At which biaxial strain in the plane normal to [001] does the band gap of MgO (rock salt) reach 4.84 eV, within 0.02 eV? We answer this with calculations using PBEsol in the unnamed plane-wave code. The calculations can be done only at -3, -2.5, -2, -1.5, -1, -0.5, 0, +0.5, +1, +1.5, +2, +2.5 and +3 %.

The first run is at 0 %. It gives 4.62 eV. This value is too low. One run does not show which way to go. So we make a second run at -0.5 %. It gives 4.68 eV. Draw a straight line through the last two results. It meets the target near -1.83 %. The closest setting we can use is -2 %, which gives 4.84 eV. The result agrees with 4.84 eV within the tolerance. The search ends after three runs.